The task is to find, among 10 crystals that contain aluminium, a crystal whose mean nearest-neighbour distance is 1.876 Å within 0.040 Å. Each candidate is calculated in turn with PET-MAD-S 1.6, using UPET. For every candidate the mean atomic mass is known beforehand, as listed here.

| candidate | structure | mean atomic mass (u) |
|---|---|---|
| Al10WMo | P312 | 46 |
| GaAl3N4 | Cm | 26 |
| Al3Hg | P-6m2 | 70 |
| Al5InSb6 | Pmm2 | 82 |
| AlGaIn2Sb2As2 | Pm | 90 |
| BaAlPt | P-6m2 | 120 |
| Al4SbAs3 | Amm2 | 57 |
| AlIr | CsCl type | 110 |
| Ti3AlGe2 | P6_3/mmc | 53 |
| AlWO4 | C2/m | 46 |

In earlier results for crystals that contain aluminium, those with a higher mean atomic mass have mostly had a larger mean nearest-neighbour distance, so we choose candidates with this in mind. We begin with Al10WMo, and its mean nearest-neighbour distance is found to be 2.731 Å. Too high, so a lower mean atomic mass is wanted. We take GaAl3N4 (26 u), which yields 1.895 Å. This crystal is therefore the one we wanted, found after two runs.